### Searching crystals of space group P4/mmm for a target density

I look among 11 crystals of space group P4/mmm for one with a density of 3.76 g/cm³ within 0.40 g/cm³, calculating each candidate in turn with PET-OMat-S in UPET 0.3.1. For all candidates, the mean atomic mass is known in advance:

```
candidate     mean atomic mass (u)
Mn2Co5Pt                     74.95
Mg2CdPI2Cl                   68.75
Ca4Mn2Al2O11                 26.32
Fe13Pt3                      81.95
Pb4Se3S                     137.22
TaRu6W                      121.40
AgAsSe2                      85.18
SnPb3S4                     108.57
Ta2SiC                      100.50
TaW2Mo                      161.15
WMoSi4                       65.36
```

My choice was guided by earlier results for crystals of space group P4/mmm. In these, a higher mean atomic mass mostly comes with a higher density.

Starting with SnPb3S4, I obtain a density of 6.79 g/cm³. Too high, so next comes Fe13Pt3 with a lower mean atomic mass of 81.95 u, giving 10.68 g/cm³. The result for Fe13Pt3 moved away from the target, against the rule of thumb, so the mean atomic mass is not all that counts. I continue the search. To bring the value down, I pick Ca4Mn2Al2O11, with a lower mean atomic mass (26.32 u), and get 3.90 g/cm³. It matches the target of 3.76 g/cm³, so the search ends with this crystal.